Finding the right strain along [100] under uniaxial stress for a target minimum direct gap in BaTiO3 (Amm2)

My question here is simple: what strain along [100] under uniaxial stress brings the minimum direct gap of BaTiO3 (Amm2) to 3.09 eV, give or take 0.01 eV? To find out, I ran PBE calculations in VASP 6.6.1. Only the following settings could be computed: -2.4, -1.6, -0.8 and 0 %.

My first run, at -0.8 %, gives 2.99 eV. That is too low, and one run does not tell me which way to go, so I tried -1.6 % next. It gives 3.09 eV. That is close enough to the target of 3.09 eV, so the search ends after two runs.